### Formation energy among crystals of space group Pmn2_1 that contain sulfur

The task is to find, among 8 crystals of space group Pmn2_1 that contain sulfur, one with a formation energy of −0.998 eV/atom, within 0.030 eV/atom. Candidates are calculated one by one with PBEsol in SIESTA.

The following table gives the mean atomic mass, known in advance, for all candidates:

```
candidate	mean atomic mass (u)
Mg2GaAgS4	44.3
Cu3PS4	43.7
AlInS2	51.5
Ag3PS4	60.4
GaInS2	62.2
GaCd2AgS4	66.3
Au3PS4	93.8
Li3PS4	22.5
```

Among crystals of space group Pmn2_1 that contain sulfur, those with a higher mean atomic mass mostly have a higher formation energy. We use this trend to choose the next candidate.

First comes AlInS2. The calculated formation energy is −0.804 eV/atom.

Above target. We move to a lower mean atomic mass and calculate Cu3PS4, at 43.7 u. This gives −0.314 eV/atom.

Cu3PS4 does not follow the rule of thumb. Its result lies further from the target. The mean atomic mass is clearly not the only factor, and the search goes on. Since the result is too high, the next choice is Li3PS4, with a lower mean atomic mass of 22.5 u. The calculation gives −0.992 eV/atom.

This crystal is the one we were looking for. The search ends after three runs.